Finding the biaxial strain in the (0001) plane that gives Ru (hcp) the required volume per atom

To find the biaxial strain in the (0001) plane that gives Ru (hcp) a volume per atom of 13.192 Å³ (within 0.030 Å³), we ran a series of PBEsol calculations in CP2K 2026.2. For this question, the choice is limited to -1.6, -0.8, 0, +0.8 and +1.6 %, since those are the only settings at which runs are possible.

At 0 %, the result is 13.499 Å³.

At this point the result is too high. It is known that stretching a crystal usually gives it more volume. Following that, the next run uses -0.8 %, and the value there is 13.343 Å³.

The last two runs suggest, by a straight line, a setting of about -1.57 %. At -1.6 %, the closest available, the result is 13.187 Å³.

That meets the target within the tolerance, which ends the search after three runs.

The table below lists all runs described above, in the order in which they were made.

| strain (%) | volume per atom (Å³) |
|---|---|
| 0 | 13.499 |
| -0.8 | 13.343 |
| -1.6 | 13.187 |